Here the task is to find, among 9 crystals of space group P4mm, a crystal whose net spin moment per atom is 1.96 μB, with a tolerance of 0.07 μB. Each candidate is calculated separately with LDA, running VASP 6.6.1. I should add that the structures themselves were relaxed earlier with PBE, not with the method used for these values. I start from the density of states near the Fermi level of the candidates, which is known from earlier calculations:

```
candidate,DOS within 0.2 eV of the Fermi level (states/eV per atom)
FeCoNiPt,1.0
Co2Cu4PtRu,0.8
MnFeCoNi,1.0
Mn3Co3Pt2,1.5
Co2Cu4PdPt,0.8
Co2NiCu4Pt,0.8
MnFeCoPd,1.3
MnFeCoPt,0.9
SrRu2PbO6,0.7
```

I rely on a pattern seen earlier for crystals of space group P4mm: those with a higher density of states near the Fermi level mostly show a larger net spin moment per atom. Starting with SrRu2PbO6, I get 0.28 μB. Since the value lies below the target, I choose a crystal with a higher density of states near the Fermi level. This is MnFeCoPd (1.3 states/eV per atom), which gives 1.96 μB. This is near enough to 1.96 μB, and I take this crystal as the one sought.